At which share of Al replaced by Ga does the lattice parameter b of Sc4Al3InN8 (P2/m) reach 3.091 Å, within 0.001 Å? PBEsol calculations in VASP 6.6.1 are used to find out. Calculations are available only at 0, 33.3, 66.7 and 100 %.

Starting from 33.3 % gives 3.088 Å. With the value too low and only one point so far, the next calculation is placed at 66.7 %, which yields 3.091 Å. This meets the target within the tolerance, which ends the search.